To determine the biaxial strain in the (100) plane that gives Mg3BN3 (P4/mmm) a volume per atom of 10.52 Å³ (within 0.03 Å³), I performed calculations with LDA in Quantum ESPRESSO. The available data are limited to the settings -0.75, 0, +0.75 and +1.5 %.

The run at 0 %, with which I began, gives 10.33 Å³. It is known that stretching a crystal usually gives it more volume. With the current value too low, this points me towards +0.75 %, where the result is 10.46 Å³. That step was in the right direction but too short. The next run, further on at +1.5 %, gives 10.60 Å³. I have to conclude that none of the available settings is within the tolerance. The results for the neighbours +0.75 % and +1.5 % bracket the target of 10.52 Å³. Of these, +0.75 % comes closest, giving 10.46 Å³. A straight line through the two results would meet the target at roughly +1.07 %.